The pressure at which SrHfAl2O6 (R32) reaches a target band gap

We ask at which pressure the band gap of SrHfAl2O6 (R32) reaches 4.572 eV, within 0.010 eV. We answer this with r2SCAN calculations in GPAW. Calculations are available only at 0, 4, 8 and 16 GPa.

We start at 0 GPa. This gives 4.325 eV. At the edge of the available range, the first setting gives a value below the target. The search is thus restricted to one side. Setting 4 GPa is tried next and yields 4.398 eV. A straight line through the last two runs reaches the target near 13.5 GPa. The nearest available setting is 16 GPa. It gives 4.566 eV. This is within the tolerance, so no further run is needed.